Using CP2K with PBE, we go through 8 crystals of space group R-3c, one at a time, to find an effective electron mass of 0.575 mₑ within 0.020 mₑ. The geometries used here come from an earlier relaxation with PBEsol.

Here is the band gap of each candidate, as found in earlier calculations.

```
candidate  band gap (eV)
AlBO3                5.9
YAlO3                5.1
Al2Se3               1.2
TiHgO3               1.5
LaGaO3               3.7
TaCuO3               0.7
GaBO3                4.2
LiAsO3               2.5
```

Earlier results give us a hint for crystals of space group R-3c. Those whose band gap is larger mostly have an effective electron mass that is larger, so we pick candidates with that in mind.

The search begins with AlBO3, which gives 0.928 mₑ. We need to come down, so we try a smaller band gap: LaGaO3 at 3.7 eV, which gives 0.493 mₑ. Linear estimate from the last two results: a band gap of about 4.1 eV. The nearest remaining candidate is GaBO3, with 4.2 eV, and it gives 0.572 mₑ. That lies close enough to 0.575 mₑ, so this is the crystal the search was meant to find.